At which biaxial strain in its plane does the band gap of Mo2SeS3 (single layer) reach 2.04 eV, within 0.02 eV? This is answered here by calculations with HSE06@PBE in GPAW 26.7.0. Structural relaxation was done beforehand, with PBE. For reference, the available settings are -0.8, 0, +0.8 and +1.6 %, and no others.

The search starts at 0 %, with a result of 2.10 eV. That lies too high. To see how the value responds, a second run follows at -0.8 %, giving 2.19 eV. A linear estimate from the last two runs puts the target near +0.53 %. The closest setting that can be used is +0.8 %, and it gives 2.00 eV. The search ends without a match. The target of 2.04 eV lies between the results for 0 % and +0.8 %, two neighbouring settings, but neither is within the tolerance. The closest is +0.8 %, with 2.00 eV. A straight line between the two results reaches the target at about +0.48 %.